Dependence of the density of Ge4Te3Se (Pm) on share of Te replaced by S

This section determines the share of Te replaced by S at which the density of Ge4Te3Se (Pm) reaches 6.2 g/cm³, within 0.1 g/cm³, using PBEsol calculations in GPAW. Calculations are available only at the settings 0, 33.3, 66.7, 83.3 and 100 %.

At 66.7 %, the initial run gives 5.2 g/cm³. The result lies below the target. Since one run alone does not indicate the direction, a second run follows at 83.3 %, giving 5.0 g/cm³. The last step moved in the wrong direction, so the next run is made on the other side, at 33.3 %. It gives 5.7 g/cm³. The last step moved in the right direction but not far enough, so the next run is made at 0 %. It gives 6.2 g/cm³. This value lies within the tolerance of the target, so the search stops here.